### Matching a wanted mean nearest-neighbour distance within crystals that contain platinum

The task is to find which of 10 crystals that contain platinum reaches a mean nearest-neighbour distance of 1.9576 Å ±0.0300 Å. Candidates are run one by one with PET-MAD-S 1.6 in UPET 0.3.1.

The table gives the mean atomic mass, known beforehand for all candidates.

```
candidate   structure  mean atomic mass (u)
Na2PtC2         P-3m1                    53
Pt2PN3           P2_1                    77
CaPt            P2_13                   118
YZnPt            I4mm                   116
PdPtSi2        Pmc2_1                    89
Pt4Si3Sn3       P-6m2                   122
PtGe        NiAs type                   134
Ni2PdPtSi4         Pm                    66
Pt5SnPb        P4/mmm                   186
Co2PtPbO4        P2/m                    73
```

Going by past results for crystals that contain platinum, those with a higher mean atomic mass mostly show a larger mean nearest-neighbour distance, and the candidate is chosen accordingly.

1. First candidate PdPtSi2, result 2.4312 Å.
2. Too high. A lower mean atomic mass should help, so Ni2PdPtSi4 (66 u) comes next and yields 2.3397 Å.
3. Above the target. A lower mean atomic mass is tried with Na2PtC2 (53 u), which gives 1.9552 Å.

This crystal fits, so the search stops.